Goal: find, among 9 crystals of space group Pmm2 that contain nitrogen, a crystal whose shear modulus is within 7.0 GPa of 82.9 GPa. The shear modulus of each candidate is calculated separately with PBE in VASP 6.6.1.

The candidates and their formation energies, as obtained in earlier calculations, are as follows.

```
candidate  formation energy (eV/atom)
WMoN2                           -0.22
AlGaPN                          -0.48
YScIn2N4                        -0.73
AlGaSbN                         -0.13
TaVN2                           -1.12
WMoSiN                          -0.11
TaNb3N4                         -1.13
TaMoN2                          -0.75
AlGaInN3                        -0.55
```

Within crystals of space group Pmm2 that contain nitrogen, earlier results link a higher formation energy to a lower shear modulus in most cases. Candidates are chosen with this in mind.

First, AlGaPN is calculated. Its shear modulus is 65.5 GPa.

Below target, so the search moves to AlGaInN3, with a lower formation energy (-0.55 eV/atom), and obtains 87.0 GPa.

This crystal fits the requirement within the tolerance, which completes the search after two runs.